Sought is the crystal among 13 crystals that contain sulfur with a volume per atom of 31.734 Å³, within 0.300 Å³. The volume per atom is calculated one candidate at a time with SevenNet-l3i5+D3(BJ) in SevenNet 0.13.0. Each candidate is listed below together with its known mean atomic mass.

| candidate | structure | mean atomic mass (u) |
|---|---|---|
| Ag8S3O | F-43m | 81.26 |
| Zr2Hf3S10 | C2/m | 69.23 |
| In2SeS | P-6m2 | 85.17 |
| WMoS4 | P-6m2 | 68.01 |
| Mg3Cd3Se5S | P3m1 | 69.76 |
| ZrSn3S8 | C2/m | 58.65 |
| MgCdSeS | R3m | 61.94 |
| In4Te2SeS | P3m1 | 103.19 |
| GaIn3Se3S | P3m1 | 85.39 |
| AlGaAg2S4 | I-42m | 55.09 |
| Ga4Te2SeS | P3m1 | 80.64 |
| Al4Te2SeS | P3m1 | 59.27 |
| MgZn3HgS5 | R3m | 58.13 |

The choice is guided by a trend seen in earlier results for crystals that contain sulfur: the mean atomic mass and the volume per atom mostly rise together.

The first candidate is GaIn3Se3S, with a volume per atom of 27.689 Å³.

The result is too low. In4Te2SeS, whose mean atomic mass is higher at 103.19 u, follows and gives 31.944 Å³.

This matches 31.734 Å³ within the tolerance, so the search is concluded with this crystal.